## Tuning the volume per atom of ScS (rock salt) through the share of Sc replaced by Mn

For ScS (rock salt), the goal is a volume per atom of 16.4 Å³, with a tolerance of 0.1 Å³. The setting to vary is the share of Sc replaced by Mn, and each run is a PBEsol calculation in GPAW 26.7.0. The available runs cover 0, 33.3, 66.7 and 100 % and nothing in between.

We start at 33.3 % and obtain 16.7 Å³. The result lies above the target, and one run cannot tell whether to raise or lower the setting. A second run at 100 % probes this and gives 15.2 Å³. Between 33.3 % and 100 % the value should pass the target, so 66.7 % is the next choice. The result is 16.4 Å³. The value meets the target of 16.4 Å³ within the tolerance. The search is complete after three runs.

The table below lists every run described above, in the order in which it was made.

```
share replaced (%),volume per atom (Å³)
33.3,16.7
100,15.2
66.7,16.4
```